Among 14 crystals of space group P3m1, we look for a crystal whose estimated Vickers hardness equals 5.56 GPa within 0.30 GPa. Each candidate is calculated in turn with PBE in VASP 6.6.1. Earlier calculations report the volume per atom of all candidates, and the table below summarises these values.

| candidate | volume per atom (Å³) |
|---|---|
| Si7GeC8 | 10.7 |
| Al4SbAs2P | 24.4 |
| AlBAs2 | 18.6 |
| Al2SbP | 25.2 |
| Al2Ga4As3P3 | 22.2 |
| In3AsP2 | 27.5 |
| Ga2SbP | 25.3 |
| GaAlP2 | 20.9 |
| In2SbP | 31.3 |
| Al3As2P | 22.6 |
| Al2InSb3 | 32.2 |
| GaInN2 | 13.9 |
| GaInSbP | 28.1 |
| InAlSb2 | 33.2 |

In earlier results for crystals of space group P3m1, the estimated Vickers hardness is mostly lower where the volume per atom is larger. This guides which candidate we examine next.

1. The search begins with GaAlP2, which yields 7.24 GPa.
2. Since the result is too high, the next candidate has a larger volume per atom. For Al3As2P (22.6 Å³), we obtain 6.36 GPa.
3. The straight line through the last two results meets the target at a volume per atom of about 24.1 Å³, so Al4SbAs2P, with 24.4 Å³, comes next. It gives 5.50 GPa.

This crystal therefore matches the target of 5.56 GPa, and the search stops after three runs.